At what strain along [001] under uniaxial stress does the volume per atom of CoNiPd2Ge4 (Pm) reach 14.002 Å³, within 0.006 Å³? This is determined by calculations with LDA in the unnamed plane-wave code. Only the settings -1.5, -0.75, 0, +0.75 and +1.5 % are available for runs.

The first run, at 0 %, gives 14.017 Å³. As stretching a crystal usually gives it more volume, and the present result is too high, the setting -0.75 % lies on the appropriate side. Its run gives 13.985 Å³. Neither -0.75 % nor 0 % gives a result within the tolerance, although the target of 14.002 Å³ lies between them and no setting exists between the two. Of these, 0 % is closer, with 14.017 Å³. By a straight line between the two results, the target would be reached at about -0.35 %.